The question: which of 13 films that contain magnesium has a surface energy of 0.874 J/m², within 0.060 J/m²? We calculate the surface energy with MACE-MPA-0 in MACE, one candidate at a time. From earlier calculations we already know the mean nearest-neighbour distance of each candidate:

| candidate | crystal structure | film | mean nearest-neighbour distance (Å) |
|---|---|---|---|
| Mg3ZnS4(11-20) | P-6m2 | 4.2 Å | 2.382 |
| Mg3Sn(0001) | P6_3/mmc | 12.9 Å | 3.143 |
| MgGeN2(010) | Pna2_1 | 13.3 Å | 1.906 |
| MgCu2O3(100) | Pmmn | 6.1 Å | 1.897 |
| MgTa2O6(001) | P4_2/mnm | 18.4 Å | 1.953 |
| Mg2ZnSi3N6(010) | Cm | 9.2 Å | 1.777 |
| MgZnCd2Te4(010) | Cm | 9.2 Å | 2.734 |
| LaMg(110) | CsCl type | 11.2 Å | 3.406 |
| Li2MgZrO4(100) | I-4m2 | 10.5 Å | 2.081 |
| Mg3HgSe2S2(11-20) | P3m1 | 10.4 Å | 2.485 |
| MgZnCdO3(11-20) | P3m1 | 6.6 Å | 1.973 |
| MgNi2P(100) | Pnma | 6.4 Å | 2.337 |
| MgHg4S5(100) | I-4m2 | 8.3 Å | 2.500 |

Among films that contain magnesium, a larger mean nearest-neighbour distance mostly goes with a lower surface energy, according to earlier results. That helps us pick the next candidate. First up is Mg3ZnS4(11-20), with a surface energy of 0.474 J/m². That is too low, so next we take a crystal with a smaller mean nearest-neighbour distance: MgZnCdO3(11-20), whose mean nearest-neighbour distance is 1.973 Å. It gives 0.858 J/m². So this is the crystal we wanted, and the search ends here.